We sought, among 14 crystals of four elements, a crystal with a minimum direct gap of 1.862 eV, within 0.070 eV. The minimum direct gap was calculated for one candidate at a time with LAK in VASP. All calculations used structures that had been relaxed beforehand with PBE.

The candidates and their known mean atomic mass are as follows.

```
candidate   structure  mean atomic mass (u)
AlGaIn2As4         Cm                    78
ZrAl2PbO6        Imm2                    45
Al2InSbAs2         Cm                    73
Li2Zn2AsP         R3m                    42
KLaTi2O6         Amm2                    37
Y2Sc2AlN5         R3m                    36
Zn2GeSnO6          R3                    42
GaInSnO5         P2/m                    48
HfAl2GeO6      P4/mmm                    40
Zn3Cd5SeS7        R3m                    66
Al2GaSbN2        P2_1                    46
MgMoPb2O6        C2/m                    63
K2TaNbO6          R3m                    45
CaGaGeH          P3m1                    46
```

The choice of the next candidate draws on earlier results for crystals of four elements, in which a higher mean atomic mass was mostly accompanied by a smaller minimum direct gap.

The calculation for AlGaIn2As4, the first candidate, gives 0.897 eV. This is too low, so a crystal with a lower mean atomic mass was chosen next: MgMoPb2O6, with a mean atomic mass of 63 u. It gives 2.283 eV. The last two results, connected by a straight line, point to a mean atomic mass of around 68 u. Of those remaining, Zn3Cd5SeS7 lies nearest at 66 u and yields 1.905 eV. The search thus ends with this crystal, whose value agrees with the target of 1.862 eV within the tolerance.